Problem: from 12 crystals with the rock-salt structure, find a crystal with a minimum direct gap of 5.6 eV (tolerance 0.2 eV). The minimum direct gap is computed with optB88-vdW in CP2K 2026.2 for one candidate at a time.

For all candidates the mean atomic mass is known in advance:

```
candidate  mean atomic mass (u)
LiF                          13
LiBr                         43
RbBr                         83
PbSe                        143
AlN                          20
YN                           51
SnTe                        123
LiH                           4
KBr                          60
SrSe                         83
KH                           20
CaSe                         60
```

For crystals with the rock-salt structure, earlier results suggest that a higher mean atomic mass usually comes with a smaller minimum direct gap, so the choice follows that trend. The calculation for LiF, the first candidate, gives a minimum direct gap of 9.2 eV. A candidate with a higher mean atomic mass should bring the value down. The next one is RbBr, whose mean atomic mass is 83 u, and it gives 4.2 eV. A candidate with a lower mean atomic mass should bring the value up. The next one is KBr, whose mean atomic mass is 60 u, and it gives 4.3 eV. This is too low, so a crystal with a lower mean atomic mass is taken next: LiBr, with 43 u. It gives 5.0 eV. Since the value falls short of the target, we turn to a crystal with a lower mean atomic mass, AlN (20 u). Its result is 5.6 eV. With a result this close to 5.6 eV, this crystal is the one looked for, and the search is complete.